### Rb2Se3 (Cmc2_1): setting the mean nearest-neighbour distance by share of Rb replaced by Cs

The question is which share of Rb replaced by Cs brings the mean nearest-neighbour distance of Rb2Se3 (Cmc2_1) to 2.8515 Å, within 0.0020 Å. Calculations with PBEsol in VASP answer it. The available settings are 0, 25, 50, 75 and 100 %. No others can be run.

The search starts at 75 %. The result is 2.8396 Å.
That is too low. The direction is not yet clear, so a second run follows at 25 %. It gives 2.8184 Å.
The last step went the wrong way. The next run is at 100 %, on the other side. It gives 2.8509 Å.
The result lies within the tolerance. No further runs are needed.